Search over thickness of a film with (0001) faces for a set minimum direct gap of MgSnO3 (R-3)

The question is which thickness of a film with (0001) faces brings the minimum direct gap of MgSnO3 (R-3) to 4.68 eV, within 0.01 eV. Calculations with HSE06@PBE in GPAW answer it. Before these calculations, each structure was relaxed with PBEsol. Runs are possible only at 4.7, 9.4, 14.1 and 18.8 Å.

First setting: 4.7 Å. Result: 4.86 eV. The first setting lay at the edge of the range. The resulting value was too high. The search could only continue in one direction. It continued with 14.1 Å. The value there is 4.67 eV. This matches the target within the tolerance. The search ends here.